Using r2SCAN in the unnamed code, the share of Ge replaced by Si was adjusted from run to run to bring the band gap of ZnGeP2 (P-4m2) to 0.44 eV, within 0.03 eV. The available settings are limited to 0, 33.3, 66.7 and 100 %.

The search begins at 100 %, which yields 1.00 eV. The first run used a setting at one end of the available range, and its value was too high. Only settings on one side therefore remain, and the next is 66.7 %, which gives 0.89 eV.

Still short of the target, though heading the right way. Continuing to 0 % gives 0.45 eV. At 0 %, with 0.45 eV, the target of 0.44 eV is met. The search took three runs.

For reference, the runs are summarised below in the order in which they were performed.

\begin{tabular}{lr}
\hline
share replaced (\%) & band gap (eV) \\
\hline
100 & 1.00 \\
66.7 & 0.89 \\
0 & 0.45 \\
\hline
\end{tabular}